Finding the pressure that gives Hf3P2Se2S (Amm2) a desired mean nearest-neighbour distance

For Hf3P2Se2S (Amm2), we searched for the pressure that brings the mean nearest-neighbour distance to 2.552 Å, allowing a deviation of 0.002 Å, using PET-OMat-S as implemented in UPET. Runs are available at 0, 1.5, 3, 4.5 and 6 GPa and at no other settings.

Our first calculation was done at 0 GPa. It yields 2.586 Å.

The value so far is too high. Since pressure usually brings the atoms closer together, the next run moved to 3 GPa, which gave 2.568 Å.

A straight line through the last two runs reaches the target at about 5.7 GPa. The nearest available setting is 6 GPa, which gives 2.553 Å.

That result lies within the tolerance, and no further runs were needed. The search took three runs in total.